We want to find the biaxial strain in the (001) plane at which MnCoNi5Pt (Pmmm) has a density of 10.65 g/cm³, give or take 0.01 g/cm³. The runs use PBE in Quantum ESPRESSO. Keep in mind that calculations can be run only at -1.5, -1, -0.5 and 0 %, so the answer has to be one of these settings.

Our starting point is 0 %, which gives 10.55 g/cm³. The result so far is too low, and stretching a crystal usually lowers its density. On that basis the search continues with −1 %, which returns 10.68 g/cm³. With the target between the values at −1 % and 0 %, we choose −0.5 % next and obtain 10.61 g/cm³. Settings −1 % and −0.5 % bracket the target of 10.65 g/cm³, but neither result lies within the tolerance, and there is no available setting between them. The best we can report is −1 %, which gave 10.68 g/cm³. Linear interpolation between the two places the target at about −0.79 %.